The question is which strain along [100] under uniaxial stress brings the transverse strain of ZrHfO4 (Pmmn) to -0.370 %, with a tolerance of 0.040 %. It is answered with SevenNet-0 calculations in SevenNet. No runs can be made at settings other than -1, -0.5, +0.5 and +1 %.

Starting at -0.5 %, the result is 0.182 %. The value so far is too high. Since a crystal that is stretched in one direction usually shrinks across it, the next setting is +1 %, which gives -0.345 %. This meets the target within the tolerance. The search ends after two runs.